### How to tune the minimum direct gap of Ga2O3 (C2/m) through the biaxial strain in the (001) plane

Our goal is a minimum direct gap of 4.48 eV for Ga2O3 (C2/m), within 0.03 eV, and the setting we can change is the biaxial strain in the (001) plane. We find it by running HSE06 calculations in VASP. The atomic positions and cell shapes come from an earlier relaxation with r2SCAN. Only the following settings are open to us for calculations: -2, -1, 0, +1 and +2 %. Any answer must come from one of these.

We begin at +2 %. This first run gives 3.88 eV. With +1 %, the next run gives 4.06 eV. We chose this setting because the first run, made at one end of the range, gave a value that was too low, which leaves only the settings on one side. A straight line through the last two runs reaches the target at about −1.3 %. The nearest setting available is −1 %, and it gives 4.35 eV. The last two runs define a straight line, and that line reaches the target near −1.9 %. The closest setting on offer is −2 %. It gives 4.46 eV. This is within the tolerance, so we stop. In total the search needed four runs.